Among 11 crystals that contain indium, a crystal with an effective electron mass of 0.556 mₑ ± 0.010 mₑ is sought. Candidates are calculated one by one with GLLB-SC in GPAW. The calculations used structures previously relaxed with PBEsol.

Table: minimum direct gap of the candidates, from earlier calculations.

```
candidate   structure  minimum direct gap (eV)
Al2InAs3         Imm2                      2.1
Al2Ga5InN8      I-4m2                      3.0
InP          wurtzite                      1.6
Cs2NaInCl6      Fm-3m                      5.9
InI              Cmcm                      1.7
AlGa2InAs4      P-4m2                      1.0
AlInAs2          P3m1                      1.2
AlGaIn2O6          R3                      4.3
Al2GaInN4       P-42m                      3.3
InAgO2       P6_3/mmc                      2.1
Ga5InN6            Cm                      2.4
```

In earlier results for crystals that contain indium, minimum direct gap and effective electron mass mostly rise together, with a larger minimum direct gap corresponding to a larger effective electron mass. Candidates are chosen accordingly.

1. The first candidate is Ga5InN6. Its effective electron mass comes out as 0.166 mₑ.
2. Below target, so the next choice is Cs2NaInCl6, with a larger minimum direct gap of 5.9 eV. It yields 0.561 mₑ.

With a deviation from 0.556 mₑ inside the tolerance, this crystal is the one sought.